# Finding the biaxial strain in the (111) plane that gives NbRh3 (Cu3Au type) a target Fermi velocity

The target here is a Fermi velocity of 5.36 ×10⁵ m/s for NbRh3 (Cu3Au type), accepted within 0.02 ×10⁵ m/s. Runs at different values of the biaxial strain in the (111) plane are calculated with PBEsol in the unnamed code until one meets it. Runs are available only at the following settings: -3, -2, -1 and 0 %.

The search starts at −1 %, where the result is 5.42 ×10⁵ m/s. The result lies above the target. With only one run, the direction is not yet known, so the next run is placed at 0 %. It gives 5.32 ×10⁵ m/s. Since −1 % and 0 % are neighbours among the available settings and their results bracket 5.36 ×10⁵ m/s without either being within the tolerance, no setting satisfies the search. The best available is 0 %, at 5.32 ×10⁵ m/s. Linear interpolation gives about −0.4 % for the target.